## Finding the biaxial strain in the (100) plane that gives ZnBeCd2Se4 (Pm) a target density

For ZnBeCd2Se4 (Pm) we ask which biaxial strain in the (100) plane gives a density of 5.285 g/cm³ within 0.008 g/cm³. The answer comes from a series of PET-MAD-S 1.6 calculations carried out in UPET 0.3.1. The available settings are -0.75, 0, +0.75 and +1.5 %, and no others can be used for a run.

The starting run at +1.5 % comes out at 5.176 g/cm³. The current value is too low, and since stretching a crystal usually lowers its density, we choose 0 % for the next run. It yields 5.288 g/cm³. Since this lies within the tolerance, we stop here.